At which biaxial strain in the (001) plane does the minimum direct gap of TiBr4 (C2/c) reach 2.16 eV, within 0.01 eV? Runs with rSCAN in Quantum ESPRESSO answer this. The calculations start from structures already relaxed with r2SCAN+D3(BJ). The choice is limited to -2.4, -1.2, 0, +1.2 and +2.4 %, since calculations are possible at these settings and at no others.

A first run at 0 % yields 2.07 eV. The value is too low. One run gives no direction, so the next run is at -1.2 %, giving 2.02 eV.

The last two runs, joined by a straight line, point to about +2.2 %. At +2.4 %, the nearest available setting, the result is 2.16 eV. This is within the tolerance. The search is complete after three runs.